Sought is the share of Te replaced by S at which W3MoTe4Se4 (Pm) has a lattice parameter b of 3.298 Å, within 0.009 Å. Calculations with PET-OMat-S+D3(BJ) in UPET 0.3.1 are used. The settings available for runs are limited to 0, 25, 50, 75 and 100 %.

The first run, at 100 %, gives 3.210 Å. A result below the target was obtained at the very first setting, which lay at one end of the range. Only one direction was therefore left open, and 50 % was run next, giving 3.302 Å. Since the target is reached within the tolerance, the search is complete. An exact 3.298 Å would correspond to about 52.2 %, as interpolated between the runs.